The aim is to find the biaxial strain in the (0001) plane at which the mean nearest-neighbour distance of ZrHfCN (R3m) reaches 2.2810 Å, within 0.0030 Å. This is determined by calculations with PBEsol in VASP. Calculations are available only at the following settings: -3, -1.5, 0, +1.5 and +3 %.

The first run, at +1.5 %, gives 2.2976 Å. It is known that stretching a crystal usually moves its atoms apart. As the value was too high, the search moved to -1.5 %, and the result was 2.2642 Å. A straight line through the last two runs reaches the target at about 0.0 %. The nearest available setting is 0 %, which gives 2.2806 Å. With 2.2806 Å at 0 %, the target of 2.2810 Å is met. In total, three runs were made.